We seek the pressure at which Co3NiRuSi10 (Cm) has a lattice parameter a of 12.529 Å, to within 0.020 Å, and determine it with MACE-MPA-0 calculations in MACE 0.3.16. Calculations are available only at the following settings: 0, 4, 8 and 12 GPa.

We begin at 8 GPa and obtain 12.582 Å.

It helps here to recall that pressure usually shortens the lattice parameters. The value obtained so far is too high, so the next run uses 12 GPa, on the side this indicates, and yields 12.499 Å.

Neither 8 GPa nor 12 GPa gives a result within the tolerance, although the target of 12.529 Å lies between them and they are neighbours among the available settings. Of the two, 12 GPa is closer, at 12.499 Å. Drawing a straight line between the two results, one reaches the target at about 10.6 GPa.